The question here is which biaxial strain in the (0001) plane gives MoP (WC type) a density of 7.074 g/cm³, within 0.020 g/cm³. It is answered by a series of rSCAN calculations in GPAW. Calculations are available only at the settings -1.2, 0, +1.2 and +2.4 %.

Starting at 0 %, the calculation produces 7.315 g/cm³. The value so far is too high. Since stretching a crystal usually lowers its density, the next run used +1.2 %, which gave 7.192 g/cm³. A linear estimate from the last two results places the target near +2.4 %. The closest setting that can be used is +2.4 %, and it yields 7.073 g/cm³. This is close enough to the target of 7.074 g/cm³, and the search stops.